### On the choice of pressure that gives AlIn4BN6 (P3m1) a desired band gap

This section follows a search for the pressure that gives AlIn4BN6 (P3m1) a band gap of 1.206 eV, within 0.002 eV, the band gap being calculated with HSE06@PBE in GPAW. All structures had first been relaxed with PBEsol, and the present calculations were carried out on these relaxed structures. The calculations, however, can be carried out only at the settings 0, 4, 8, 12 and 16 GPa, and the answer must therefore be sought among these values.

A first calculation at 12 GPa yields 1.200 eV. Being too low, this calls for a change of setting, but its direction cannot be told from one run. A second run at 16 GPa gives 1.209 eV. No available setting gives a result within the tolerance. The target 1.206 eV falls between the results for the neighbouring settings 12 GPa and 16 GPa, yet both remain too far from it. Of these, 16 GPa comes closest, at 1.209 eV. Interpolating linearly between them, the target would be reached near 14.7 GPa.